Among 14 crystals of space group P-3m1, we seek one whose c-axis thermal expansion coefficient at 300 K is 15.12 ×10⁻⁶/K, to within 0.50 ×10⁻⁶/K. Each candidate is calculated in turn with PBEsol, using Quantum ESPRESSO.

Earlier calculations provide the Debye temperature for every candidate. These values are collected below.

\begin{tabular}{lr}
\hline
candidate & elastic Debye temperature (K) \\
\hline
WMoC2 & 677.8 \\
SrAl2Si2 & 425.5 \\
CaCd2Sb2 & 201.7 \\
SrZn2As2 & 291.5 \\
AlIn2N3 & 588.3 \\
ScIn2N3 & 561.2 \\
BaMg2As2 & 317.6 \\
Sc2GaN3 & 714.0 \\
La2SO2 & 373.4 \\
Sc2AlN3 & 925.4 \\
Al2GaN3 & 966.5 \\
SrZn2N2 & 511.8 \\
GaIn2N3 & 505.1 \\
CaCd2P2 & 325.8 \\
\hline
\end{tabular}

Since earlier results for crystals of space group P-3m1 show that a higher Debye temperature mostly accompanies a smaller c-axis thermal expansion coefficient at 300 K, we let the Debye temperature guide the choice.

For AlIn2N3, the first candidate, the c-axis thermal expansion coefficient at 300 K is found to be 9.78 ×10⁻⁶/K.

Too low a value calls for a lower Debye temperature. The next candidate is CaCd2P2, at 325.8 K, and it yields 20.38 ×10⁻⁶/K.

Assuming a straight-line relation between the last two results, we arrive at a Debye temperature of about 456.1 K. Taking SrAl2Si2, at 425.5 K the nearest remaining, we find 14.79 ×10⁻⁶/K.

This crystal is therefore the one sought, and the search ends here.